# Looking through crystals that contain oxygen for a crystal with a given elastic constant C33

The task is to find, among 14 crystals that contain oxygen, a crystal with an elastic constant C33 of 628.3 GPa, within 20.0 GPa. Each candidate is calculated in turn with PBEsol in VASP.

Here is the volume per atom of each candidate, as found in earlier calculations.

```
candidate	structure	volume per atom (Å³)
MgZn4O5	I-4m2	11.84
LiIn3O2	R-3m	19.31
Ca2MgP2O8	R-3m	10.89
GaBiSO6	P312	11.27
Cu3AuO2	R-3m	13.73
Ba2TaVO6	P4/mmm	13.05
Rh2O3	R-3c	10.41
ReMoO6	P4mm	13.51
LiAlO2	P4/mmm	7.52
ScTaO4	I-4m2	13.12
SnSiO4	I4_1md	10.04
NaSbO3	R-3	13.16
CaAlSbO	P6_3mc	21.25
GaBO3	R-3c	8.62
```

We let earlier results for crystals that contain oxygen guide the choice. In those, the ones with a larger volume per atom mostly have a lower elastic constant C33.

We start with Rh2O3, whose elastic constant C33 comes out as 312.6 GPa.

The value falls short, so we look for a smaller volume per atom. LiAlO2 has 7.52 Å³ and gives 628.5 GPa.

That lies close enough to 628.3 GPa, so this is the crystal the search was meant to find.